This page records a search among 8 crystals that contain palladium for a basal-plane product of resistivity and mean free path of 13.4 ×10⁻¹⁶ Ω m², with a tolerance of 0.2 ×10⁻¹⁶ Ω m². Each candidate is calculated in turn with PBE in Quantum ESPRESSO. The table below lists the Fermi velocity for each candidate, taken from earlier calculations.

| candidate | mean Fermi velocity (×10⁵ m/s) |
|---|---|
| Pd2Si (I4/mmm) | 7.17 |
| CoPd (WC type) | 3.27 |
| FeCo2Pd (P4mm) | 3.34 |
| FePdRh2 (P4mm) | 2.74 |
| PdPt (P4/mmm) | 3.22 |
| CuPd (CsCl type) | 3.72 |
| FePd (R-3m) | 3.64 |
| CoPd (P4/mmm) | 3.12 |

In earlier work on crystals that contain palladium, the basal-plane product of resistivity and mean free path has generally been larger where the Fermi velocity is higher, so we pick candidates with that in mind.

1. We start with FePd, which gives 6.4 ×10⁻¹⁶ Ω m².
2. The value falls short of the target, which points to a higher Fermi velocity. The next candidate is Pd2Si, with 7.17 ×10⁵ m/s, giving 13.5 ×10⁻¹⁶ Ω m².

This crystal is the one sought, which ends the search after two runs.